For Sb (R-3m) we ask which share of Sb replaced by As gives a lattice parameter a of 4.307 Å within 0.030 Å. The answer comes from a series of LDA calculations carried out in VASP. We can only run the calculation at the following settings: 0, 25, 50, 75 and 100 %.

We start at 25 % and obtain 4.178 Å. Too low. With only one point we do not yet know which way to move, so we run at 0 % and get 4.309 Å. This matches the target of 4.307 Å within the tolerance, so the search stops after two runs. To hit 4.307 Å exactly, interpolation between the runs suggests about 0.4 %.